Search for MoSeO2 (P4/mmm): at what pressure is the density equal to 4.94 g/cm³, within 0.02 g/cm³? Each run is a revPBE calculation in SIESTA. Runs are available only at 0, 5, 10 and 15 GPa.

Run 1 at 0 GPa gives 4.61 g/cm³.

The value so far is too low. Since pressure raises the density, the next setting is 10 GPa. It gives 4.94 g/cm³.

This meets the target of 4.94 g/cm³. No further runs.